Screening films that contain gallium for a target band gap

The question is which of 11 films that contain gallium has a band gap of 2.274 eV, within 0.090 eV. The band gap is calculated for one candidate at a time with r2SCAN in the unnamed plane-wave code. Listed below is the mean nearest-neighbour distance of every candidate, as obtained in earlier calculations.

```
candidate,crystal structure,film,mean nearest-neighbour distance (Å)
Sr5Al3Ga2Ge5(11-20),–,"11 Å, Ga at the surface",2.7665
NbGaO4(100),I-4m2,5.7 Å,1.8831
AlGaIn2Sb4(010),Cm,4.5 Å,2.6635
Sc3GaN4(100),I4/mmm,4.5 Å,2.1021
Y2GaInN4(11-20),R-3m,8.4 Å,2.1266
Al3GaP2N2(11-20),P3m1,7.0 Å,2.0138
GaNi2As(010),Pmn2_1,10.9 Å,2.3409
Ga2In2Te5S(010),Cm,4.2 Å,2.5627
GaIn5N6(10-10),P31m,15.6 Å,2.0553
GaInP2(11-20),P3m1,4.0 Å,2.3386
AlGa2InSb4(11-20),R3m,6.6 Å,2.6746
```

Guiding the choice is a trend seen in earlier results for films that contain gallium, where a larger mean nearest-neighbour distance mostly goes with a smaller band gap.

First in line is GaInP2(11-20), whose band gap is 2.157 eV.

With the result too low, Y2GaInN4(11-20) is chosen for its smaller mean nearest-neighbour distance of 2.1266 Å. It yields 1.125 eV.

Contrary to expectation, the value for Y2GaInN4(11-20) is further from the target, showing that the mean nearest-neighbour distance is not the only factor. The search continues from here. Since the result is below the target, the next candidate has a smaller mean nearest-neighbour distance. The choice is NbGaO4(100) (1.8831 Å), which gives 2.260 eV.

That value lies close enough to 2.274 eV, and this crystal ends the search after three runs.